**Picking a crystal with a set mean nearest-neighbour distance from crystals that contain indium**

To find a crystal among 12 crystals that contain indium with a mean nearest-neighbour distance of 2.46 Å (within 0.02 Å), I calculated candidates one at a time using PET-OMAD-S+D3(BJ) in UPET. Each candidate's mean atomic mass is already available and listed here.

```
candidate  structure  mean atomic mass (u)
GaInO3           R3c                  46.5
AlGaIn4N6       P3m1                  53.3
ScGaIn2N4       P3m1                  50.0
AlIn2As3        C222                  80.2
Al5In3N8        P3m1                  37.0
ScAl4InN6         Cm                  29.3
YAlIn2N4        R-3m                  50.2
AlInAsP          R3m                  61.9
GaIn4As5          Cm                  90.4
InBr            Cmcm                  97.4
InAlN2           R3m                  42.5
AlGaInAs3         Cm                  72.7
```

The choice is guided by a trend seen in earlier results for crystals that contain indium: a higher mean atomic mass mostly goes with a larger mean nearest-neighbour distance. First up is InBr, which gives 2.96 Å. Too high. Moving to a lower mean atomic mass, the next candidate is AlInAsP at 61.9 u, giving 2.45 Å. It falls within the tolerance, so the crystal has been found.